Goal: find the share of Os replaced by Ru that brings the transverse speed of sound of OsSi (CsCl type) to 3.260 km/s, give or take 0.030 km/s. Method: PET-OMAD-S, code: UPET 0.3.1. Calculations can be done at 0, 25, 50, 75 and 100 %, and at no other setting.

A first calculation at 75 % yields 3.406 km/s. Too high, but one point says nothing about the direction. A second run at 25 % gives 3.149 km/s. A linear estimate from the last two runs points to about 47 %. We run at the closest available setting, 50 %, and get 3.252 km/s. That is close enough to 3.260 km/s to count, so the search ends after three runs.